Setting the pressure for a target lattice parameter c in In2Co (Fddd)

The task is to find the pressure at which In2Co (Fddd) has a lattice parameter c of 17.3155 Å, within 0.0200 Å. Calculations with HSE06, run in the unnamed code, provide the answer. The available runs cover 0, 2.5, 5, 7.5 and 10 GPa and nothing in between.

The search opens at 0 GPa, where the result is 17.6898 Å. It is known that pressure usually shortens the lattice parameters. With the current value too high, the search moves to 2.5 GPa and obtains 17.5434 Å. A linear estimate from the last two results points to about 6.4 GPa. We run the nearest available setting, 7.5 GPa, and get 17.3036 Å. This lies close enough to the target to end the search.